This section follows a search through 9 antimony-doped crystals for a maximum gap near the Fermi level of 1.705 eV, with a tolerance of 0.030 eV, where each candidate was calculated in turn with rev-vdW-DF2 in Quantum ESPRESSO 7.5. Previous calculations supply the change in volume per atom for all candidates, listed in the table that follows.

<table>
<tr><th>candidate</th><th>crystal structure</th><th>defect</th><th>change in volume (%)</th></tr>
<tr><td>SnPb3O4</td><td>P4mm</td><td>Sb-doped, cell of 32 atoms</td><td>−2.48</td></tr>
<tr><td>Mo4Te7S</td><td>P3m1</td><td>Sb-doped, cell of 36 atoms</td><td>3.05</td></tr>
<tr><td>MgPb3O4</td><td>P4mm</td><td>Sb-doped, cell of 32 atoms</td><td>−3.11</td></tr>
<tr><td>Mo2Te3Se</td><td>P3m1</td><td>Sb-doped, cell of 24 atoms</td><td>0.25</td></tr>
<tr><td>Sc2Ge2Te5</td><td>P-3m1</td><td>Sb-doped, cell of 36 atoms</td><td>−0.76</td></tr>
<tr><td>Mo2SeS3</td><td>P-6m2</td><td>Sb-doped, cell of 36 atoms</td><td>0.76</td></tr>
<tr><td>GeBi4Te7</td><td>P-3m1</td><td>Sb-doped, cell of 36 atoms</td><td>−0.86</td></tr>
<tr><td>PbSe</td><td>Cmcm</td><td>Sb-doped, cell of 24 atoms</td><td>1.02</td></tr>
<tr><td>WMoTeSe3</td><td>P3m1</td><td>Sb-doped, cell of 24 atoms</td><td>4.04</td></tr>
</table>

Since earlier results for antimony-doped crystals mostly pair a larger change in volume per atom with a smaller maximum gap near the Fermi level, candidates were chosen with this in mind.

Starting with Sb-doped Mo2SeS3, the calculation yields 0.433 eV. Since the result lies below the target, the next candidate has a smaller change in volume per atom. It is Sb-doped SnPb3O4, at −2.48 %, and it gives 0.943 eV. Being too low, the result leads to Sb-doped MgPb3O4, a candidate with a smaller change in volume per atom of −3.11 %. Its calculation gives 1.698 eV. This is the crystal that was sought, and the search ends here.